## Finding the biaxial strain in the (0001) plane that gives SiO2 (P3_121) a chosen band gap

For SiO2 (P3_121), the question is which biaxial strain in the (0001) plane brings the band gap to 5.882 eV within 0.007 eV. Calculations with PBEsol in Quantum ESPRESSO were used to find out. In practice, runs were possible at the following settings and no others: -3, -2, -1 and 0 %.

A first run was made at 0 %, and the result is 5.739 eV. The first run used the setting at one end of the available range, and the value it gave was too low. This meant that only the settings on one side of it were left to try, so the next run used -1 %, which gave 5.787 eV. A linear estimate from the last two runs puts the target at roughly -3.0 %, so the next run was at -3 %, the closest setting available. It gives 5.883 eV. This is within the tolerance, so the search ended here.